**Tuning the density of SrTiO3 (cubic perovskite) through the biaxial strain in the (001) plane**

In this example we search for a value of the biaxial strain in the (001) plane. At that value, the density of SrTiO3 (cubic perovskite) should be 5.05 g/cm³, give or take 0.01 g/cm³. We use PBE in VASP 6.6.1 for every run. Only the following settings can be chosen for a run: -1, 0, +1 and +2 %.

We begin at +1 %. The first run gives 4.91 g/cm³. The current value is too low. Here the physics helps, since stretching a crystal usually lowers its density. The next setting is therefore -1 %. It gives 5.05 g/cm³. The result is close enough to the target of 5.05 g/cm³. We can stop the search now.